# Search for the number of layers that gives CdI2 (CdI2 type) a target minimum direct gap

For CdI2 (CdI2 type), the number of layers is varied until the minimum direct gap equals 2.99 eV within 0.01 eV. All runs use r2SCAN in GPAW. Prior to these calculations, all structures had been relaxed with r2SCAN+rVV10. Only the settings 1, 2, 3 and 4 layers can be used for runs.

First, 2 layers is tried, giving 3.02 eV. The result exceeds the target. To learn the direction, a second run is made at 1 layer. It gives 3.13 eV. The direction was wrong. A run on the other side, at 4 layers, gives 2.96 eV. The results at 2 layers and 4 layers bracket the target. At 3 layers, in between, 2.98 eV is obtained. This is within the tolerance of the target, and the search ends.